Biaxial strain in the (10-10) plane as a handle on the volume per atom of AlGaCu2O4 (P-3m1)

Here's a search for the biaxial strain in the (10-10) plane at which AlGaCu2O4 (P-3m1) has a volume per atom of 10.741 Å³ (tolerance 0.030 Å³). All runs are PBEsol, done in the unnamed code. Keep in mind that runs are only possible at 0, +1.2, +2.4 and +3.6 %, so the answer has to be one of those settings.

The first run, at +1.2 %, gives 10.563 Å³. The current value is too low, and stretching a crystal usually gives it more volume. That makes +3.6 % the sensible next step. It gave 10.908 Å³. Going by a straight line through the previous two points, the target should be near +2.4 %. At +2.4 %, the nearest setting on offer, the result is 10.733 Å³. Good enough, as it's inside the tolerance, and the search ends there.